One candidate at a time, calculations with PBEsol in Quantum ESPRESSO determine the effective hole mass until one of 11 crystals of space group Cm gives 2.686 mₑ within 0.030 mₑ.

Earlier calculations provide the minimum direct gap of every candidate. The table shows these values.

```
candidate    minimum direct gap (eV)
Al3Ga2BN6                       3.07
Mg4Te3S                         1.81
HfTiN2O                         1.72
Cs2IBrO6                        3.08
Y2Sc2InN5                       1.41
TaNbAl2O8                       3.90
AlGa2AsP2                       1.57
Be3CdTe4                        1.73
Zn3PbTe2Se2                     1.24
Zn4TeSeS2                       0.86
Al7GaN8                         3.75
```

Among crystals of space group Cm, a larger minimum direct gap mostly goes with a larger effective hole mass, according to earlier results. The search uses this to choose candidates.

The first result, for Be3CdTe4, is 0.353 mₑ. Too low. A candidate with a larger minimum direct gap follows, namely TaNbAl2O8 at 3.90 eV, and yields 2.704 mₑ. With this match, the search concludes after two runs.